We want the density of Ag3Sn (P-6m2) to be 10.51 g/cm³, give or take 0.04 g/cm³. The setting we change is the pressure. Each run is a WC calculation in Quantum ESPRESSO. The calculations can be done at 0, 2.5, 5, 7.5 and 10 GPa. No other settings are available.

First run: at 2.5 GPa, we get 10.09 g/cm³.

The last value was too low. Since pressure raises the density, the right move is toward 7.5 GPa. The result there is 10.52 g/cm³.

That falls within the tolerance. We are done after two runs.

If we interpolate between the runs, the value hits exactly 10.51 g/cm³ at about 7.38 GPa.